This section searches 10 tin-doped crystals that contain germanium for a maximum gap near the Fermi level of 0.60 eV, within 0.10 eV. Calculations are done individually with the unnamed plane-wave code, using r2SCAN. Values of change in volume per atom for each candidate, from earlier calculations, are listed below.

```
candidate,crystal structure,defect,change in volume (%)
Ga4GeSb2Se,I-42m,"Sn-doped, cell of 40 atoms",-0.007
ScGaSiGeO7,P1,"Sn-doped, cell of 44 atoms",2.350
Mg2GeO4,spinel,"Sn-doped, cell of 56 atoms",1.547
Sc2Ge2O7,C2/m,"Sn-doped, cell of 33 atoms",1.938
ZnAg2GeSe4,I-4,"Sn-doped, cell of 40 atoms",1.222
MgGeN2,Pna2_1,"Sn-doped, cell of 32 atoms",2.235
Al6Ge5,R-3c,"Sn-doped, cell of 44 atoms",1.305
GeO2,Pbcn,"Sn-doped, cell of 24 atoms",3.664
Ge,P4_32_12,"Sn-doped, cell of 48 atoms",0.928
Sc2Ge2Te4Se,Cm,"Sn-doped, cell of 36 atoms",2.007
```

In earlier results for tin-doped crystals that contain germanium, change in volume per atom and maximum gap near the Fermi level mostly increase together. Candidates are chosen accordingly.

1. The first candidate is Sn-doped GeO2. Its maximum gap near the Fermi level comes out as 2.63 eV.
2. Since the value is above the target, Sn-doped ScGaSiGeO7 is chosen next for its smaller change in volume per atom of 2.350 %. It yields 4.10 eV.
3. Sn-doped ScGaSiGeO7 moved the result away from the target. The change in volume per atom is evidently an incomplete guide, and the search continues. Since the value is above the target, Sn-doped Ga4GeSb2Se is chosen next for its smaller change in volume per atom of −0.007 %. It yields 0.24 eV.
4. The result falls short of the target. The next candidate has a larger change in volume per atom: Sn-doped Ge (0.928 %), which gives 0.64 eV.

The crystal therefore matches the target, and no further candidates are needed.